Exercise: at which volume per atom does the pressure of BeTe (zinc blende) reach -2.7 GPa, within 0.2 GPa? We answer this with RPBE+D4 calculations in the unnamed plane-wave code. Consider only 19.979, 20.404, 21.051, 21.254, 21.679, 21.91, 22.34 and 22.529 Å³, since runs at any other setting are not possible here.

A first calculation at 21.91 Å³ gives -1.2 GPa.

The current result is too high. It is known that a smaller volume means a higher pressure. The search therefore moves to 22.529 Å³, which gives -2.8 GPa.

The tolerance is satisfied, and the search is complete.